We now ask which of 13 crystals of space group Cmmm has a maximum zone-centre phonon frequency without LO shift of 337 cm⁻¹, within 30 cm⁻¹. The maximum zone-centre phonon frequency without LO shift is calculated with LDA in VASP 6.6.1, one candidate at a time. Earlier calculations provide the volume per atom of every candidate, which we collect here.

| candidate | volume per atom (Å³) |
|---|---|
| VW | 14.041 |
| SiGeO4 | 8.441 |
| ZrGeO4 | 10.902 |
| ZrSnO4 | 12.266 |
| NbAlO4 | 10.087 |
| Sc3AlN4 | 10.287 |
| ZrSiO4 | 10.109 |
| Sr3ZrTi2O9 | 12.286 |
| ZrTiSi2 | 15.552 |
| ZrTi3O8 | 10.688 |
| MoSnO4 | 11.582 |
| AgAuSb2 | 21.532 |
| ZnAg3 | 15.444 |

In earlier results for crystals of space group Cmmm, crystals whose volume per atom is larger mostly have a maximum zone-centre phonon frequency without LO shift that is lower. This gives us a reasonable order in which to try the candidates. We start the search with ZrGeO4 and obtain 801 cm⁻¹. That lies above the target, so we look for a larger volume per atom. The choice is ZrTiSi2, whose volume per atom is 15.552 Å³, and the result is 357 cm⁻¹. With this, the target of 337 cm⁻¹ is met, and the search among the crystals ends.